The task is to identify which of 12 crystals of three elements has a volume per atom of 21.62 Å³ within 0.50 Å³. Candidates are calculated one after another with PBE, using VASP. For all candidates, the mean atomic mass is available beforehand. The values are listed below.

| candidate | structure | mean atomic mass (u) |
|---|---|---|
| Ho2Fe15Pb2 | R-3m | 83.3 |
| CuAu3Sn4 | C2/m | 141.2 |
| TiPbN2 | R-3m | 70.8 |
| BaTiO3 | cubic perovskite | 46.6 |
| ZnCO3 | R-3c | 25.1 |
| Sr2Mn3P4 | Ibam | 51.6 |
| K2Ni5Sn3 | I4/mmm | 72.8 |
| LaNi4As2 | P4_2/mnm | 74.8 |
| LiOsO3 | R-3c | 49.0 |
| Lu2MnAl | Pbcm | 108.0 |
| MgZnO2 | Pmmn | 30.4 |
| FeNi2Pt | P-3m1 | 92.1 |

In earlier results for crystals of three elements, the mean atomic mass and the volume per atom mostly increase together. This relation, limited to crystals of three elements, served as a guide in the search.

1. A first calculation is performed for TiPbN2 and yields a volume per atom of 13.25 Å³.
2. Since the value is too low, the search moves to a higher mean atomic mass. For CuAu3Sn4, with 141.2 u, 22.70 Å³ is obtained.
3. With the result above the target, Lu2MnAl is selected next for its lower mean atomic mass of 108.0 u. This yields 21.47 Å³.

This crystal is thus the one sought, and no further candidates were calculated. In total, three runs were made.